## Setting the phonon-limited electron mobility at 300 K along the stress of AlSb (zinc blende) through the strain along [001] under uniaxial stress

The question is at which strain along [001] under uniaxial stress the phonon-limited electron mobility at 300 K along the stress of AlSb (zinc blende) reaches 154 cm²/(V s), within 20 cm²/(V s). It is answered by calculations with PBEsol in Quantum ESPRESSO 7.5. For the mobility, the bands were fitted to HSE06 in VASP, and the electron–phonon couplings come from a GGA in Quantum ESPRESSO. At settings other than -1.5, 0, +1.5 and +3 %, no runs could be done.

The search begins at 0 %, where the result is 344 cm²/(V s). Being too high, the result calls for a change of setting whose direction is not yet known. The run at +3 % gives 587 cm²/(V s).

Drawing a straight line through the two most recent results gives an estimate of about −2.3 %. At the nearest available setting, −1.5 %, the value is 165 cm²/(V s). This result is close enough to the target of 154 cm²/(V s), so the search stops here, after three runs in total.

For reference, the complete sequence of runs is given below.

```
strain (%)	phonon-limited electron mobility at 300 K along the stress (cm²/(V s))
0	344
3	587
-1.5	165
```